### Target density in crystals of two elements: a candidate search

For 12 crystals of two elements, the aim is to find one with a density of 3.993 g/cm³ (tolerance 0.200 g/cm³). The density was obtained one candidate at a time, using r2SCAN in the unnamed code. Values of mean atomic mass are known in advance for all candidates and are shown below.

\begin{tabular}{lrr}
\hline
candidate & structure & mean atomic mass (u) \\
\hline
MoS3 & ReO3 type & 48.03 \\
Sc3S2 & R-3m & 39.80 \\
MgB2 & P6/mmm & 15.31 \\
Be12Pt & I4/mmm & 23.33 \\
CdTe & P3\_121 & 120.00 \\
Al3Ag & P6\_3/mmc & 47.20 \\
AlNi & Cmcm & 42.84 \\
InCu & R-3m & 89.18 \\
Gd2O3 & R-3c & 72.50 \\
MgTe & rock salt & 75.95 \\
Ga3Sn & Cm & 81.97 \\
BaGa2 & P6/mmm & 92.26 \\
\hline
\end{tabular}

Earlier results for crystals of two elements indicate that those with a higher mean atomic mass mostly have a higher density, and the choice was guided by this.

The search begins with Ga3Sn. Its density comes out as 6.169 g/cm³.

This is too high, so a crystal with a lower mean atomic mass is taken next: AlNi, with a mean atomic mass of 42.84 u. It gives 5.815 g/cm³.

To bring the result down, MgB2 was tried, having a lower mean atomic mass of 15.31 u. It gives 2.662 g/cm³.

Taking the last two results as a straight line, the target corresponds to a mean atomic mass of roughly 26.93 u. Be12Pt (23.33 u) is the nearest remaining candidate, and 4.611 g/cm³ is obtained for it.

The search is concluded without a match. Based on the results so far and the selection rule used, the sought crystal should have a mean atomic mass between 15.31 u and 23.33 u, but none of the untried candidates falls in that range. The closest result, 4.611 g/cm³, was obtained for Be12Pt.